At which biaxial strain in the (001) plane does the strain normal to the plane of Zr2Ti3N5 (I4/mmm) reach -0.70 %, within 0.07 %? We answer this with PBEsol calculations in VASP. The setting must come from the list -1.5, -0.75, +0.75 and +1.5 %, as these are the only values at which a run is possible.

We start the search at -0.75 %, which gives 0.33 %. So far the value is too high. Given that a crystal that is stretched in a plane usually gets thinner across it, the search turns to +0.75 %, where the calculation yields -0.34 %. A straight line through the last two runs reaches the target at about +1.56 %. The nearest available setting is +1.5 %, and it gives -0.67 %. This lies within the tolerance, and the search ends after three runs.